# Search for the biaxial strain in the (001) plane that gives KSc3VP4 (P-43m) the wanted mean nearest-neighbour distance

Calculations with LDA (GPAW 26.7.0) were used to establish which biaxial strain in the (001) plane brings the mean nearest-neighbour distance of KSc3VP4 (P-43m) to 2.466 Å, with a tolerance of 0.001 Å. Runs are restricted to -2.4, -1.2, 0, +1.2 and +2.4 %.

The first run, at -2.4 %, gives 2.449 Å. Given that stretching a crystal usually moves its atoms apart, and that the value so far is too low, the next setting is 0 %. It gives 2.457 Å. Next, +2.4 % is chosen as the available setting nearest to +2.7 %, where a straight line through the last two results meets the target. It gives 2.466 Å. This lies within the tolerance, so the search ends here.